At which strain along [100] under uniaxial stress does the mean nearest-neighbour distance of Na3HF2 (C2/m) reach 2.3316 Å, within 0.0004 Å? Calculations with PET-OMAD-S in UPET 0.3.1 answer this question. At present, runs can be set up at -1.6, -0.8, 0, +0.8 and +1.6 % only.

The search begins at 0 %, which gives 2.3249 Å. It is known that stretching a crystal usually moves its atoms apart. As the current value is too low, the next setting is +0.8 %, and it gives 2.3305 Å. The last step went the right way but not far enough, so the next run is at +1.6 %, further on. It gives 2.3315 Å. Since the result falls within the tolerance of the target, the search ends.